### Picking one of the crystals that contain lead by its maximum zone-centre phonon frequency without LO shift

We want to find, among 10 crystals that contain lead, one with a maximum zone-centre phonon frequency without LO shift of 186.7 cm⁻¹, give or take 20.0 cm⁻¹. I calculate the maximum zone-centre phonon frequency without LO shift with rVV10 in the unnamed plane-wave code for one candidate after the other.

The table below gives the known mean atomic mass of each candidate.

| candidate | mean atomic mass (u) |
|---|---|
| TiSnPb2O6 (P4mm) | 68 |
| ZnPbS2 (P6_3mc) | 84 |
| YPbSbI2 (P-6m2) | 134 |
| ZnPbSe2 (P3m1) | 108 |
| PbAs2Te2S2 (R-3m) | 97 |
| SrZrSnPbO6 (F-43m) | 60 |
| Pb2SeS (P4/nmm) | 131 |
| ScPbAsBr2 (P-6m2) | 97 |
| YPbI2N (P-6m2) | 113 |
| GePbC2 (P-6m2) | 76 |

The choice was guided by earlier results for crystals that contain lead, where those with a higher mean atomic mass mostly had a lower maximum zone-centre phonon frequency without LO shift. I started with TiSnPb2O6, which gave 787.1 cm⁻¹. Since the result is above the target, I moved to a higher mean atomic mass and took Pb2SeS (131 u), which gave 177.5 cm⁻¹. Since that is close enough to 186.7 cm⁻¹, this crystal is the one the search was meant to find, and the search ends after two runs.